For In5BiSb4 (R3m), the mean nearest-neighbour distance depends on the biaxial strain in the (0001) plane. The aim is to find the setting that gives 2.8406 Å within a tolerance of 0.0006 Å, and PBEsol calculations in VASP 6.6.1 are used for this. The settings at which a calculation may be performed are restricted to 0, +0.8, +1.6 and +2.4 %.

At 0 %, the calculation yields 2.8317 Å. The next setting is fixed by the observation that stretching a crystal usually moves its atoms apart. As the present value is too low, the run is made at +0.8 %. It gives 2.8362 Å. A straight line through the last two runs reaches the target at about +1.58 %. The nearest available setting is +1.6 %, which gives 2.8405 Å. The target of 2.8406 Å is thus met at +1.6 %, where 2.8405 Å is obtained. In all, three runs were needed.